**A screen of crystals of four elements for a desired mean nearest-neighbour distance**

Among 10 crystals of four elements, the search is for a crystal with a mean nearest-neighbour distance of 2.669 Å, within 0.020 Å, and the candidates are taken one by one and calculated with MACE-MPA-0 using MACE. For all candidates the mean atomic mass is known in advance, as the following table shows.

```
candidate,structure,mean atomic mass (u)
In5Sb2As2P,Cm,99.8
La2AlBiO6,P-6m2,61.0
La4MgS6O,P6_3mc,65.7
HfVSiC,R3m,67.4
Hf2TaNbN4,Pmm2,85.9
GaIn3Sb3P,Pmm2,101.3
SrFePbBi,I4/mmm,139.9
HfTiSiGe,Pm,81.8
MgZnGeO4,C2/m,32.3
Ba2ZrSnO6,Fm-3m,58.1
```

The choice of candidates is guided by earlier results for crystals of four elements, in which the mean nearest-neighbour distance is mostly larger where the mean atomic mass is higher.

1. For the first candidate, HfTiSiGe, the result is 2.568 Å.
2. The result is too low, so a candidate with a higher mean atomic mass is needed, and Hf2TaNbN4, at 85.9 u, gives 2.227 Å.
3. Against the rule of thumb, Hf2TaNbN4 takes the value further from the target, so the mean atomic mass evidently does not decide the outcome on its own. The search goes on from here. With the value too low, the next choice is SrFePbBi, which has a higher mean atomic mass of 139.9 u and gives 3.036 Å.
4. The result is too high, so a candidate with a lower mean atomic mass is needed, and GaIn3Sb3P, at 101.3 u, gives 2.705 Å.
5. A linear estimate from the two latest results gives a mean atomic mass of about 97.1 u for the target, and In5Sb2As2P, which at 99.8 u comes nearest among the remaining crystals, gives 2.682 Å.

This crystal thus meets the target of 2.669 Å, which concludes the search.